**Which biaxial strain in its plane puts the film height of CrGeTe3 (single layer) where we want it**

To find the biaxial strain in its plane that brings the film height of CrGeTe3 (single layer) to 3.40 Å (within 0.01 Å), I ran a series of PBE calculations with GPAW. The settings available are 0, +1.2, +2.4 and +3.6 %. No other values can be run.

I started at 0 %, which gives 3.45 Å. Too high on the first try, and that try was already at one end of the range. So the remaining candidates all lie on one side, and the next run uses +2.4 %, giving 3.36 Å. Drawing a straight line through the last two points puts the target near +1.3 %. The closest setting I can use is +1.2 %, and it gives 3.40 Å. That meets the target within the tolerance, and the search ends here.